Which pressure brings the mean nearest-neighbour distance of AlIn2Sb2As (Imm2) to 2.55 Å, within 0.01 Å? Calculations with r2SCAN in GPAW can answer this. No settings other than 0, 1.5, 3 and 4.5 GPa can be used for the runs.

At 0 GPa, the calculation gives 2.62 Å. Because pressure usually brings the atoms closer together, and the current value is too high, the appropriate next step is 1.5 GPa. The run there gives 2.59 Å. Drawing a straight line through the two most recent points puts the target near 3.5 GPa, so the next run is at 3 GPa, the closest setting available, and it yields 2.57 Å. A straight line through the last two runs reaches the target at about 4.5 GPa. The nearest available setting is 4.5 GPa, which gave 2.55 Å. This agrees with 2.55 Å within the tolerance, so no further runs are needed.

For completeness, the runs are listed here in the order in which they were done.

```
pressure (GPa)  mean nearest-neighbour distance (Å)
0                                              2.62
1.5                                            2.59
3                                              2.57
4.5                                            2.55
```